**Searching crystals that contain calcium for a given band gap**

I look among 9 crystals that contain calcium for one with a band gap of 3.235 eV, within 0.200 eV. Each candidate is calculated separately with HSE06 in VASP 6.6.1. Before these calculations, I relaxed the crystal structures with a different method, r2SCAN.

Below is the mean atomic mass of all candidates, known before the search.

| candidate | structure | mean atomic mass (u) |
|---|---|---|
| CaZrPI | R3m | 72.3 |
| Ca2ZrTiO6 | Fm-3m | 31.5 |
| SrCaO2 | P4/mmm | 39.9 |
| Ca2Cl3F | Pmn2_1 | 34.3 |
| CaZnO2 | Cmmm | 34.4 |
| CaSiN2 | I-42d | 24.0 |
| SrCa2S3 | P-3m1 | 44.0 |
| CaF2 | Pnma | 26.0 |
| CaCu2GeTe4 | I-42m | 93.8 |

In earlier results for crystals that contain calcium, the mean atomic mass and the band gap mostly move in opposite directions: a higher mean atomic mass usually means a smaller band gap. I let this guide the search.

For CaF2, the first candidate, I get a band gap of 10.020 eV. This is too high, so I take a crystal with a higher mean atomic mass next: CaZrPI, whose mean atomic mass is 72.3 u. It gives 0.000 eV. Too low. The next candidate should have a lower mean atomic mass, so I pick SrCa2S3 (44.0 u), which gives 3.406 eV. It matches the target of 3.235 eV within the tolerance, so this is the crystal I was looking for.